# Tuning the biaxial strain in the (001) plane to reach a chosen density in Hg4GeS6 (Cc)

Take Hg4GeS6 (Cc). We change its biaxial strain in the (001) plane until the density is 6.246 g/cm³, within 0.010 g/cm³. The calculations are PBE, done in VASP. There are runs at -1.5, -0.75, 0, +0.75 and +1.5 %. Those are the only settings we can use.

Start with -0.75 %. The value comes out at 6.418 g/cm³. The value came out too high. What we know is that stretching a crystal usually lowers its density. So +0.75 % is the sensible next step. It gives 6.300 g/cm³. Use the last two points for a linear estimate. That gives about +1.44 %. The available setting nearest to it is +1.5 %, with 6.244 g/cm³. This meets the target 6.246 g/cm³ within the tolerance. No more runs are needed.